The search covers 12 crystals that contain tantalum for a formation energy of 0.214 eV/atom, within 0.050 eV/atom. Each candidate is run separately with optB86b-vdW in VASP.

The table lists the volume per atom of each candidate, as known from earlier calculations.

| candidate | volume per atom (Å³) |
|---|---|
| Ta2VN3 (R32) | 10.1 |
| Ta2W3 (R-3m) | 16.6 |
| TaAl (WC type) | 17.1 |
| TaWMoAs3 (P3m1) | 16.6 |
| Ta2Al5Rh (P4/mmm) | 15.7 |
| Ta3W5 (Im-3m) | 16.5 |
| ZrTa (P-3m1) | 20.2 |
| TaW2MoS8 (Pmm2) | 18.3 |
| TaMo3 (P4/mmm) | 16.1 |
| TaVO5 (P2_1/m) | 13.0 |
| Hf2TaN (Cmmm) | 16.1 |
| TiTaNb2N4 (P4/mmm) | 10.5 |

For crystals that contain tantalum, earlier results suggest that the formation energy is mostly higher where the volume per atom is larger, so the choice follows the volume per atom.

TiTaNb2N4 comes first. Its formation energy is −1.291 eV/atom. The result is too low. Next comes TaMo3, whose volume per atom is larger (16.1 Å³). It gives −0.118 eV/atom. From the last two results, a straight line points to a volume per atom near 17.7 Å³. TaAl is nearest among those left, with 17.1 Å³, and gives −0.176 eV/atom. The result for TaAl moved away from the target, against the rule of thumb, so volume per atom is not all that counts. The search goes on. Since the result falls short of the target, the next candidate is chosen with a larger volume per atom. This is TaW2MoS8, with a volume per atom of 18.3 Å³, and its calculation yields −1.059 eV/atom. Against the rule of thumb, TaW2MoS8 lands further from the target. The volume per atom alone does not decide the result, and the search continues. To go up, the next choice is ZrTa, whose volume per atom of 20.2 Å³ is larger. It gives 0.245 eV/atom. This crystal fits the target, so the search stops here.